Here the mean nearest-neighbour distance of Pd2Ge (P-62m) should come out at 2.480 Å, within 0.002 Å. The unknown is the share of Ge replaced by Si. We search for it with PBEsol runs in VASP. The available settings are 0, 33.3, 66.7 and 100 %. No others can be run.

Run one, at 100 %, returns 2.460 Å. Starting at an extreme setting gave a value that was too low. Only one direction is now open. The next run uses 66.7 % and returns 2.474 Å. We have not gone far enough. The next run is at 0 %, a step further on. It returns 2.520 Å. Since the target falls between the values at 0 % and 66.7 %, we pick 33.3 % next. It yields 2.479 Å. This is within the tolerance, so the search ends. For a more precise answer, interpolate between the runs. Exactly 2.480 Å corresponds to about 32.5 %.

The following table gathers the runs just described. The order is that in which they were made.

| share replaced (%) | mean nearest-neighbour distance (Å) |
|---|---|
| 100 | 2.460 |
| 66.7 | 2.474 |
| 0 | 2.520 |
| 33.3 | 2.479 |